For TiC (rock salt), the biaxial strain in the (111) plane is varied until the volume per atom comes to 10.040 Å³, within 0.020 Å³. The calculations use PBEsol in VASP 6.6.1. Only the settings 0, +1, +2 and +3 % are available for runs.

Run 1, at 0 %: 9.902 Å³. Value too low. The correction follows from the fact that stretching a crystal usually gives it more volume, so +2 % is run next and gives 10.173 Å³. From the last two runs, a linear estimate gives roughly +1.0 %. The closest setting that can be used is +1 %. It yields 10.037 Å³. This matches the target within tolerance. Three runs in total.